Finding the pressure that gives LiF (rock salt) a chosen volume per atom

Here the task is to find the pressure that brings the volume per atom of LiF (rock salt) to 7.2 Å³, with a tolerance of 0.1 Å³. The runs are done with PBE in Quantum ESPRESSO. The runs I have available cover 0, 5, 10, 15 and 20 GPa and nothing in between.

To start, I take 0 GPa and get 8.4 Å³. The current result is too high. I use the fact that pressure lowers the volume per atom, so 5 GPa is the natural next step. It gives 7.9 Å³. The linear estimate from the last two runs is about 12.0 GPa. The nearest setting I can use is 10 GPa, and there I obtain 7.5 Å³. If the value changed linearly, the target would be reached at about 13.7 GPa. The closest available setting is 15 GPa. It gives 7.2 Å³. That meets the target: at 15 GPa the value is 7.2 Å³, and it took four runs.